To find a crystal among 15 crystals that contain calcium whose minimum direct gap equals 0.620 eV within 0.100 eV, we calculated the minimum direct gap candidate by candidate using PBE in FLEUR. All calculations were performed on structures that had previously been relaxed with LDA. Each candidate's mean atomic mass was known beforehand and is given in the table below.

| candidate | structure | mean atomic mass (u) |
|---|---|---|
| CaBe2As2 | P-3m1 | 41.59 |
| CaSnO3 | cubic perovskite | 41.36 |
| Ca5ZnO6 | P-3m1 | 30.15 |
| SrCaS2 | R-3m | 47.95 |
| CaZr2PbO6 | Pmm2 | 52.57 |
| CaZnO2 | P3m1 | 34.36 |
| CaO | rock salt | 28.04 |
| Ca2ZrPbO6 | P4/mmm | 47.46 |
| Ca2TaAlO6 | I4/m | 38.41 |
| CaF2 | fluorite | 26.02 |
| CaMg4O5 | Immm | 21.73 |
| BaCaZr2O6 | Pm | 45.59 |
| SrCaO2 | R-3m | 39.92 |
| Ca4SiIBr3 | P-43m | 61.67 |
| CaHfO3 | cubic perovskite | 53.31 |

For crystals that contain calcium, a higher mean atomic mass has mostly been found alongside a smaller minimum direct gap in earlier results, which informed the order in which candidates were examined.

1. For the first candidate, CaZnO2, we obtain a minimum direct gap of 1.799 eV.
2. This is above the target, so we turned to a crystal with a higher mean atomic mass, namely CaBe2As2 (41.59 u), which gives 1.375 eV.
3. Going by a linear estimate through the last two results, the target lies at a mean atomic mass near 54.46 u. Among the remaining crystals, CaHfO3 is closest with 53.31 u, and it gives 3.917 eV.
4. Unexpectedly in light of the rule of thumb, CaHfO3 brings the value further from the target, implying that more than the mean atomic mass is involved. We then continued the search. As the value lies above the target, the search continued with Ca4SiIBr3, which has a higher mean atomic mass of 61.67 u and gives 0.559 eV.

With agreement within the tolerance, this crystal is the one sought, found after four runs.